Adjusting the biaxial strain in the (0001) plane to set the mean nearest-neighbour distance of ZnSiN2 (R3m)

To determine at which biaxial strain in the (0001) plane the mean nearest-neighbour distance of ZnSiN2 (R3m) comes to 1.7928 Å (within 0.0006 Å), we performed a series of CHGNet 0.3.0 calculations with the chgnet package. Runs can be carried out only at -3, -2, -1 and 0 %, with no intermediate settings.

The first run, at 0 %, gives 1.7968 Å.

So far the value is too high. It is known that stretching a crystal usually moves its atoms apart, and the search therefore continues with -2 %, for which we obtain 1.7886 Å.

From a straight line through the last two points, the target should lie at roughly -1.0 %. The run at -1 %, the nearest setting available, yields 1.7929 Å.

With this result inside the tolerance, the search stops, having taken three runs in total.